### Finding the biaxial strain in the (110) plane that gives SiC (zinc blende) a target phonon-limited hole mobility at 300 K normal to the strained plane

To find the biaxial strain in the (110) plane that brings the phonon-limited hole mobility at 300 K normal to the strained plane of SiC (zinc blende) to 78 cm²/(V s) (within 6 cm²/(V s)), I ran a series of PBEsol calculations with Quantum ESPRESSO 7.5. The mobility also draws on other calculations: HSE06 bands from VASP, and GGA electron–phonon couplings from Quantum ESPRESSO. The choice is limited to -2.25, -1.5, -0.75 and 0 %, so any answer has to be one of those.

A first calculation at 0 % comes out at 169 cm²/(V s).

Too high on the first try, and that try was already at one end of the range. So the remaining candidates all lie on one side, and the next run uses -1.5 %, giving 53 cm²/(V s).

Since -1.5 % and 0 % bracket the target, I tried -0.75 %, which lies between them. That gives 77 cm²/(V s).

The result is within the tolerance around the target, which ends the search after three runs.

Between the runs, 78 cm²/(V s) itself would be hit at around -0.742 %.